For PdPbS2 (Imma), we search for the pressure at which the mean nearest-neighbour distance equals 2.4625 Å within 0.0010 Å. All runs use PET-MAD-S 1.6 in UPET 0.3.1. Only 0, 2, 4 and 8 GPa are available as settings for the runs.

We begin with 4 GPa. The result is 2.4449 Å. The current result is too low. We use the fact that pressure usually brings the atoms closer together and choose 0 GPa as the next setting. This run gives 2.4619 Å. We accept this result, since it falls within the tolerance around the target 2.4625 Å. The search ends after two runs.